For H5C7 (P2_1), at which pressure does the lattice parameter a come to 8.0602 Å within 0.0600 Å? This is settled by optB88-vdW calculations in SIESTA 5.4.2. Only 0, 1.5, 3 and 6 GPa are on offer as run settings.

First run at 0 GPa: 8.1963 Å.

Because pressure usually shortens the lattice parameters, and the current value is too high, 3 GPa is the setting to try next. It gives 7.7559 Å.

On a straight line through the last two results, the target would lie at about 0.9 GPa. The nearest setting to hand is 1.5 GPa. It gives 7.9151 Å.

Closing this one unmatched. 0 GPa is the closest result (8.1963 Å), but like its neighbour it sits outside the tolerance. Since 8.0602 Å lies between the results for 0 GPa and 1.5 GPa, a straight-line estimate puts it at about 0.7 GPa.

Summary of the runs, in chronological order:

```
pressure (GPa)   a (Å)
0               8.1963
3               7.7559
1.5             7.9151
```